There are 13 crystals that contain magnesium to choose from. The aim is a density of 5.605 g/cm³, within 0.100 g/cm³. Candidates are calculated one after the other with PBE in the unnamed plane-wave code.

The mean atomic mass requires no new calculation. The table shows it for every candidate.

```
candidate,structure,mean atomic mass (u)
Mg3CdHgSe5,Imm2,78.08
MgHgTeSe,R3m,107.87
Mg2HfSiO6,R3,35.12
MgCd2CuO4,P3m1,47.08
Li2MgHg,P4/mmm,59.69
Mg2ZrVS6,R3,38.31
Mg2ZnSi3N6,Cm,23.52
La3Mg3GaTl2,P-6,107.57
MgHg5S6,Cm,101.63
MgZn3Sn2O8,R-3m,41.85
Mg3CuO4,P2/m,25.06
La12Mg2InPb,P1,127.35
MgH4Cl2O2,C2/m,14.58
```

Earlier results suggest a rule that holds for crystals that contain magnesium. Where the mean atomic mass is higher, the density is mostly higher as well. We follow this rule in choosing candidates.

We begin with La12Mg2InPb. The result is 6.234 g/cm³.

Too high. We move to a lower mean atomic mass and select MgHgTeSe, with 107.87 u. There the value is 5.620 g/cm³.

This is the crystal we were looking for.